Tuning the band gap of W2MoSe3S3 (Cm) by biaxial strain in the (001) plane

Runs with HSE06@PBE in GPAW determine at which biaxial strain in the (001) plane the band gap of W2MoSe3S3 (Cm) comes to 1.27 eV, within 0.01 eV. All calculations used structures relaxed earlier with PBE+D3(BJ). The settings open to calculation are -1.5, -0.75, 0, +0.75 and +1.5 %, and no others.

A first run at +1.5 % yields 1.25 eV. The result of the first run, made at an end of the range, is too low. Only settings on one side are left, and +0.75 % comes next, giving 1.27 eV. The result is within the tolerance, and the search stops.